Pressure and the effective hole mass of PbAs2S4 (Pnma)

This section determines the pressure at which the effective hole mass of PbAs2S4 (Pnma) reaches 0.679 mₑ, within 0.020 mₑ. The question is answered by calculations with PBE in SIESTA. Only the settings 0, 2, 4 and 8 GPa are accessible to calculation.

A first calculation is carried out at 8 GPa and returns 0.520 mₑ. The search began at the edge of the range of settings, where the computed value proved too low. All remaining candidates lie on a single side, and among them 4 GPa is examined next, with a result of 0.623 mₑ. A linear estimate based on the last two results places the target near 1.8 GPa. The run is therefore made at 2 GPa, the closest available setting, and yields 0.715 mₑ. The search ends without a setting that meets the tolerance. The target of 0.679 mₑ falls between the values obtained for 2 GPa and 4 GPa, two neighbouring settings, and the nearer result is that of 2 GPa, namely 0.715 mₑ. Interpolating linearly between them gives an estimate of about 2.8 GPa.